## Mean nearest-neighbour distance of GaHgCl4 (P-1) as a function of pressure

The aim is to find the pressure at which the mean nearest-neighbour distance of GaHgCl4 (P-1) reaches 2.2214 Å, within 0.0008 Å. Calculations with HSE06+D3 in VASP are used to answer this. Runs can be carried out at 0, 1, 2 and 4 GPa, and at no other settings.

A first calculation is made at 0 GPa and gives 2.2375 Å. As the result is too high and pressure usually brings the atoms closer together, the search moves to 2 GPa. That run gives 2.2297 Å.

According to a linear estimate from the last two runs, the target lies at about 4.1 GPa. A run at the nearest available setting, 4 GPa, gives 2.2219 Å. The result is close enough to the target value of 2.2214 Å, so the search ends after three runs.